Target: a lattice parameter a of 6.940 Å for ZrWSi (P-62m), within 0.010 Å. The setting to vary is the share of Zr replaced by V. All runs use PBEsol in VASP. The search is limited to 0, 33.3, 66.7 and 100 %. Runs cannot be made at any other setting.

The search starts at 100 %. The result is 6.818 Å.

The first run used the setting at one end of the range. Its value was too low. Only settings on one side remain. The next run uses 66.7 %. It gives 6.880 Å.

The last two runs suggest, on a straight line, a setting of about 34 %. The nearest available one is 33.3 %. At 33.3 %, the value is 6.944 Å.

The target is met. The search ends here, after three runs.